Matching a wanted band gap within crystals of space group C2/m

The goal is a crystal with a band gap of 3.62 eV. A deviation of up to 0.10 eV is accepted. There are 12 crystals of space group C2/m to choose from. We calculate them one by one with PBEsol in VASP. Earlier calculations give the mean nearest-neighbour distance of each candidate. The table lists these values.

```
candidate,mean nearest-neighbour distance (Å)
SrHfRu4Si4,2.47
PtRu2,2.61
Sr2RuSnO6,2.09
HfTi,2.93
Sc9AlIn2N12,2.20
Pb6Te3Se2S,3.05
Rb2MoO4,2.07
Al6PdPt5,2.62
SrH2CClO3,1.43
Hf3SnO8,2.07
Al3InO6,1.83
Y6ScGaN8,2.34
```

The choice follows a trend seen in earlier results for crystals of space group C2/m. Those with a larger mean nearest-neighbour distance mostly have a smaller band gap. For Pb6Te3Se2S, the first candidate, the band gap is 0.42 eV. This is too low. So a crystal with a smaller mean nearest-neighbour distance is next: Sc9AlIn2N12, with a mean nearest-neighbour distance of 2.20 Å. It gives 0.56 eV. Since the result is too low, Al3InO6 comes next. Its mean nearest-neighbour distance of 1.83 Å is smaller. The calculation gives 3.25 eV. This lies below the target. We therefore try SrH2CClO3, whose mean nearest-neighbour distance is smaller, at 1.43 Å. Its result is 3.60 eV. This is the crystal that was sought.